Which of the crystals of four elements has the desired density of states near the Fermi level?

Among 10 crystals of four elements, I looked for one with a density of states near the Fermi level of 0.353 states/eV per atom (within 0.020 states/eV per atom), calculating candidates one by one with WC in ABINIT 10.8.3. Before these calculations, the structures were relaxed with a different method, PBEsol.

Below, the candidates are listed with their mean atomic mass, known in advance.

| candidate | structure | mean atomic mass (u) |
|---|---|---|
| Li3Hf2Ir3B | R3m | 107.3 |
| TaRhWMo | F-43m | 140.9 |
| AlRuBi2O6 | Fm-3m | 64.2 |
| InCuAgSn | Pm | 101.2 |
| ScTaGeO | P-6m2 | 78.6 |
| TaRuWMo | F-43m | 140.5 |
| LuNi2B2C | I4/mmm | 54.3 |
| YNi2B2C | I4/mmm | 40.0 |
| ScZr2InN4 | Cmmm | 49.8 |
| ScTaCO | P-6m2 | 63.5 |

The choice of the next candidate is guided by earlier results for crystals of four elements, in which a higher mean atomic mass mostly coincided with a higher density of states near the Fermi level. The calculation for TaRuWMo, the first candidate, gives 0.769 states/eV per atom. Since the result is above the target, I chose a crystal with a lower mean atomic mass, namely InCuAgSn (101.2 u), which gave 0.350 states/eV per atom. The result agrees with 0.353 states/eV per atom, which identifies this crystal as the one sought.